At what pressure does TiAlMoC (P-3m1) reach a mean nearest-neighbour distance of 2.265 Å, within 0.001 Å? To find out, I run calculations with PET-OMat-S in UPET 0.3.1. The calculations can be set up at 0, 2, 4 and 6 GPa, and at no other settings.

The first run, at 0 GPa, gives 2.279 Å.

The value so far is too high. Since pressure usually brings the atoms closer together, the next run moves to 2 GPa, which gives 2.272 Å.

A linear estimate from the last two points puts the target near 4.0 GPa. I run at 4 GPa, the closest setting, and get 2.265 Å.

That is close enough to the target of 2.265 Å, and the search stops after three runs.